## Finding a target bulk modulus among crystals of four elements

Which of 9 crystals of four elements has a bulk modulus of 54.4 GPa, within 5.0 GPa? The bulk modulus is calculated with r2SCAN+SOC in the unnamed code, one candidate at a time.

Earlier calculations provide the mean nearest-neighbour distance for each candidate, as listed in the table.

| candidate | structure | mean nearest-neighbour distance (Å) |
|---|---|---|
| SrBiIO2 | Cmcm | 2.54 |
| SrBiBrO2 | Cmcm | 2.49 |
| GaInSbAs | R3m | 2.55 |
| GaInBiAs | R3m | 2.58 |
| Al4SbAsP2 | R3m | 2.42 |
| SrTaNO2 | C2/m | 2.13 |
| SrTaNO2 | Pmc2_1 | 2.09 |
| Ga4SbAsP2 | R3m | 2.41 |
| In4SbAsP2 | R3m | 2.61 |

In earlier results for crystals of four elements, the mean nearest-neighbour distance and the bulk modulus mostly move in opposite directions. A larger mean nearest-neighbour distance thus points to a lower bulk modulus. This guides the choice.

1. We start with SrTaNO2 (C2/m). The calculated bulk modulus is 192.3 GPa.
2. Since the result is too high, In4SbAsP2 comes next. Its mean nearest-neighbour distance of 2.61 Å is larger. The calculation gives 57.1 GPa.

This crystal meets the target of 54.4 GPa. No more candidates need testing.